## Dependence of the maximum zone-centre phonon frequency without LO shift of CaBe2As2 (P-3m1) on strain along [0001] under uniaxial stress

Calculations with r2SCAN in GPAW are used to find the strain along [0001] under uniaxial stress at which the maximum zone-centre phonon frequency without LO shift of CaBe2As2 (P-3m1) is 493.2 cm⁻¹, within 2.0 cm⁻¹. Within the present scheme, calculations are possible exclusively at -2, -1, 0, +1 and +2 %.

The first run, at 0 %, gives 480.0 cm⁻¹. As the result is too low and its dependence on the setting is not yet known, a second run follows at +1 %, which yields 468.8 cm⁻¹. The straight line through the two most recent results meets the target at roughly -1.2 %. At -1 %, the nearest setting that can be used, the calculation gives 486.4 cm⁻¹. Linear estimation from the last two results places the target near -1.8 %. The closest setting available is -2 %, where the value is 493.2 cm⁻¹. With this result inside the tolerance, the search ends.